The goal is to find the biaxial strain in the (001) plane that brings the mean nearest-neighbour distance of Ta2AsP (Imm2) to 2.556 Å, with a tolerance of 0.001 Å. Each run is a PBE calculation in VASP. Keep in mind that runs exist for -0.5, 0, +0.5 and +1 % only.

The first run, at 0 %, gives 2.560 Å. So far the value is too high. Since stretching a crystal usually moves its atoms apart, the next run uses -0.5 %, which gives 2.555 Å. This is within the tolerance, so the search ends here.